Sought here is the thickness of a film with (11-20) faces at which ScInCdO4 (R3m) attains a mean nearest-neighbour distance of 2.0657 Å, within 0.0008 Å, as calculated with SevenNet-l3i5 in SevenNet. Runs are restricted to 3.5, 5.2, 7 and 8.7 Å, and no intermediate settings can be computed.

A first run at 8.7 Å results in 2.1034 Å. A value that is too high, from a first run at an extreme setting, leaves settings on one side only. Next in line was 7 Å, which gave 2.0918 Å. Right direction, not far enough. Going further, to 5.2 Å, gives 2.0679 Å. The last step went the right way but not far enough, so the next run is at 3.5 Å, further on. It gives 2.0659 Å. With this, the search is complete after four runs.

Listed in the following table are all runs, in the order they were made.

```
thickness (Å)  mean nearest-neighbour distance (Å)
8.7                                         2.1034
7                                           2.0918
5.2                                         2.0679
3.5                                         2.0659
```